Calculations (PET-OMAD-S+D3(BJ), UPET) are used to find at which pressure the density of Li2CuCl3 (P-3m1) equals 3.67 g/cm³, to within 0.02 g/cm³. Runs are possible only at the following settings: 0, 3, 6 and 9 GPa.

Run 1, at 9 GPa: 3.81 g/cm³.

Because pressure raises the density, and the value obtained so far is too high, the search was moved to 6 GPa. This run gave 3.67 g/cm³.

This falls within the tolerance, so no further settings were tried.